## Exercise: finding a target minimum direct gap among crystals that contain nitrogen

Among 13 crystals that contain nitrogen, which one has a minimum direct gap of 3.4 eV, to within 0.2 eV? Each candidate is calculated in turn with HSE06@PBE, using GPAW. Before these calculations, all structures were relaxed using r2SCAN.

The table below lists the mean atomic mass of each candidate, which is already known.

| candidate | mean atomic mass (u) |
|---|---|
| Y5GaN6 (Amm2) | 49.86 |
| Al2GaInN4 (P-6m2) | 36.82 |
| Si3N4 (Fd-3m) | 20.04 |
| CaMgHN (I-4m2) | 19.85 |
| ZnSnN2 (Pna2_1) | 53.03 |
| Al3Ga2InN6 (P31m) | 34.94 |
| MgSiN2 (Pna2_1) | 20.10 |
| Al3In2BN6 (Cm) | 33.79 |
| HfSi4GeN8 (Pm) | 33.97 |
| NaCNO (R3m) | 16.25 |
| NaSbN2 (R-3m) | 43.19 |
| Hf2N2O (C2/m) | 80.20 |
| SiGeN2O (Cc) | 28.95 |

Among crystals that contain nitrogen, a higher mean atomic mass has mostly gone with a smaller minimum direct gap in earlier results. This helps us decide which candidate to try. The search begins with NaSbN2, for which the result is 3.1 eV. The result is below the target, so we move to a crystal with a lower mean atomic mass. We choose Al2GaInN4 (36.82 u), which gives 2.9 eV. The result for Al2GaInN4 moved away from the target, against the rule of thumb, so the mean atomic mass is not all that matters. The search continues. To bring the value up, we pick a crystal with a lower mean atomic mass: SiGeN2O, at 28.95 u. This gives 5.5 eV. The last two results, joined by a straight line, point to a mean atomic mass near 35.31 u. We therefore try Al3Ga2InN6 (34.94 u), the nearest remaining candidate, and obtain 3.4 eV. This is the crystal we were looking for, so the search stops here.